Sought is the share of Ge replaced by Si at which ZnGeAs2 (Ama2) has a lattice parameter a of 7.995 Å (within 0.005 Å). Calculations with r2SCAN in VASP are used for this. The runs are restricted to 0, 25, 50, 75 and 100 %.

A starting run at 75 % yields 7.955 Å.

This lies below the target. To see which way to go, a second run is made at 50 %, which gives 7.983 Å.

The direction was right, but the step was too short. A run further on, at 0 %, gives 8.039 Å.

With the target between the values at 0 % and 50 %, 25 % is chosen. This yields 8.010 Å.

The search ends without a setting inside the tolerance. Of the two neighbouring settings 25 % and 50 %, whose results enclose the target of 7.995 Å, the closer one is 50 %, at 7.983 Å. Linear interpolation between them places 7.995 Å at about 39 %.

The table below lists every run described above, in the order in which it was performed.

```
share replaced (%),a (Å)
75,7.955
50,7.983
0,8.039
25,8.010
```